**A search among crystals that contain strontium for a given volume per atom**

We searched among 13 crystals that contain strontium for one with a volume per atom of 38.7 Å³, within 1.0 Å³, calculating the volume per atom with SevenNet-0 in SevenNet 0.13.0 for one candidate at a time. For all candidates, the mean atomic mass is available in advance and is summarized below.

```
candidate	structure	mean atomic mass (u)
SrDyPbSbO6	F-43m	67.5
SrZrSnPbO6	P4/mmm	60.1
SrZrHfPbO6	F-43m	66.1
SrCaTi2O6	P4mm	31.9
SrTi2PbO6	P4/mmm	48.7
Sr2NbBiO6	Amm2	57.3
Sr2Ir3O8	R-3m	67.7
CsSrBr3	Pnma	92.0
RbSrAu10	P6/mmm	178.6
SrTi2PbO6	I4mm	48.7
Sr3ZrIrO7	I4mm	54.9
Sr4BiSb	I4mm	113.5
Sr3Sc2HfO9	P-3m1	45.0
```

Earlier results for crystals that contain strontium link a higher mean atomic mass to a larger volume per atom in most cases, and this tendency served as a guide in choosing among them. We began with SrZrHfPbO6, for which the calculation yields 14.6 Å³. This is below the target, so we turned to a crystal with a higher mean atomic mass, namely Sr4BiSb (113.5 u), which gives 39.1 Å³. This candidate is accordingly the crystal in question, which brought the search to an end.